## Using thickness of a film with (100) faces to adjust the minimum direct gap of GeO2 (rutile)

The question is this. At which thickness of a film with (100) faces does the minimum direct gap of GeO2 (rutile) reach 1.970 eV, within 0.040 eV? We answer it with calculations using PBEsol in GPAW. Only a fixed set of settings can be run: 4.4, 6.6, 8.9 and 11.1 Å.

The first run, at 4.4 Å, gives 2.734 eV. The first setting tried was the outermost one available. The value it produced was too high. Only one direction is left open. The next run uses 6.6 Å and returns 2.358 eV. The change helped, yet the target is still ahead. The next run, at 8.9 Å, yields 2.130 eV. The direction was right and the step too short. A run further on, at 11.1 Å, gives 1.976 eV. The result lies within the tolerance, so no further runs are needed.